Question: which of 17 crystals that contain selenium has a maximum zone-centre phonon frequency without LO shift of 460.90 cm⁻¹, within 8.00 cm⁻¹? The maximum zone-centre phonon frequency without LO shift is calculated with Stillinger-Weber in LAMMPS, one candidate at a time.

Below, the mean atomic mass of each candidate, known in advance.

```
candidate     structure  mean atomic mass (u)
Zn5Hg2SeS6          R3m                 71.39
Hg5Te4Se            I-4                159.23
Cd4Te2SeS            Pm                101.98
ZnHg2SeS2            Cm                101.61
Hg6TeSe3S2         P3m1                136.01
Zn6Cd2Se3S5        P3m1                 63.39
Zn5TeSe4            R3m                 77.04
Cd4HgSe5             Cm                104.51
Cd2HgSeS2            Cm                 94.75
Zn6TeSe2S3         P3m1                 64.50
Zn3Te2Se           P3m1                 88.39
Zn5HgTe3Se3        P3m1                 95.60
Zn3Te2Se         P6_3mc                 88.39
Hg4TeSeS2          P3m1                134.13
Cd5Hg3SeS7         P3m1                 91.70
Cd3Hg3Te4Se2       P3m1                133.95
Cd10Se9S             Cm                 93.34
```

For crystals that contain selenium, earlier results suggest that the maximum zone-centre phonon frequency without LO shift is mostly lower where the mean atomic mass is higher, so the choice follows the mean atomic mass.

1. First candidate: Zn6TeSe2S3, with a maximum zone-centre phonon frequency without LO shift of 449.55 cm⁻¹.
2. The result is too low. Next comes Zn6Cd2Se3S5, whose mean atomic mass is lower (63.39 u). It gives 453.66 cm⁻¹.

The result meets the target of 460.90 cm⁻¹, which ends the search with this crystal.